Adjusting the thickness of a film with (110) faces to obtain a target mean nearest-neighbour distance for CuPd (CsCl type)

The question addressed here was at which thickness of a film with (110) faces the mean nearest-neighbour distance of CuPd (CsCl type) would equal 2.562 Å to within 0.001 Å. It was answered with PET-MAD-S 1.6 calculations in UPET 0.3.1. The grid of settings comprised 6.3, 10.5, 14.7 and 18.8 Å only.

At 14.7 Å, the initial calculation yielded 2.568 Å. The result exceeded the target. With only one point available, the direction of change was unknown, and a further run at 18.8 Å gave 2.570 Å. The value had moved away from the target, so the search was reversed and continued at 10.5 Å, giving 2.565 Å. The change was in the right direction but insufficient. Continuing to 6.3 Å gave 2.562 Å. The run at 6.3 Å gave 2.562 Å, which met the target of 2.562 Å.